Here's a search through 13 crystals that contain lanthanum for a mean nearest-neighbour distance of 2.0097 Å (tolerance 0.0400 Å). Each mean nearest-neighbour distance is a PBEsol calculation in VASP 6.6.1, done one candidate at a time. The table lists the mean atomic mass of each candidate, which was known beforehand:

\begin{tabular}{lrr}
\hline
candidate & structure & mean atomic mass (u) \\
\hline
LaRu2P2 & I4/mmm & 80.60 \\
LaHO2 & P2\_1/m & 42.98 \\
KLaHfTiO6 & Pmm2 & 50.04 \\
La2AlGaO6 & P4/mcc & 47.05 \\
LaZnSn & Ima2 & 107.67 \\
La2TiMoN4 & P-6m2 & 59.71 \\
LaMg2Co9 & R-3m & 59.83 \\
La4Pd3O10 & I4/mmm & 60.88 \\
LaYRu6Si4 & P6/mmm & 78.88 \\
LaPbS2 & P4/mmm & 102.56 \\
Cs2NaLaBr4Cl2 & I4/mmm & 81.82 \\
La2VCoO6 & P4/mmm & 48.37 \\
Sr2LaTaO6 & Pmm2 & 59.11 \\
\hline
\end{tabular}

Among crystals that contain lanthanum, the earlier data show mean atomic mass and mean nearest-neighbour distance mostly rising together: a higher mean atomic mass usually means a larger mean nearest-neighbour distance. The choice of candidates follows that.

I started with Sr2LaTaO6, which gives 2.0951 Å. Too high. Moving to a lower mean atomic mass, the next candidate is KLaHfTiO6 (50.04 u), which gives 2.0970 Å. KLaHfTiO6 went in the opposite direction to what the mean atomic mass suggested, so the mean atomic mass is only a rough guide. Since the result is above the target, I picked a crystal with a lower mean atomic mass, La2AlGaO6 with 47.05 u, and got 2.0243 Å. This one meets the target of 2.0097 Å, so the search ends here after three runs.